At which pressure does WMoS4 (P-6m2) have an electronic permittivity of 13.09, to within 0.06? Calculations with PBE+D3(BJ) in VASP are used to answer this. At present, the calculations can be carried out at 0, 2, 4 and 6 GPa only.

The first run, at 0 GPa, gives 12.17. Too low at the extreme setting means the remaining settings are all on one side. The next run uses 2 GPa and returns 12.69. Next, 4 GPa is chosen as the setting nearest to 3.5 GPa, where a straight line through the last two runs meets the target. It gives 13.09. The search is complete after three runs, since the value meets the tolerance.